The task: find the biaxial strain in the (0001) plane that gives GaCuO2 (P6_3/mmc) a minimum direct gap of 2.098 eV, within 0.010 eV. We calculate with mBJ in VASP. The geometries are those relaxed with PBE, not with the method used for the values. We can run the calculation only at -1.5, 0, +1.5 and +3 %.

The search starts at 0 %, with a result of 2.296 eV. The value is too high. One run does not show which way to go, so we try +3 %. It gives 2.102 eV. This lies within the tolerance of the target, so the search ends.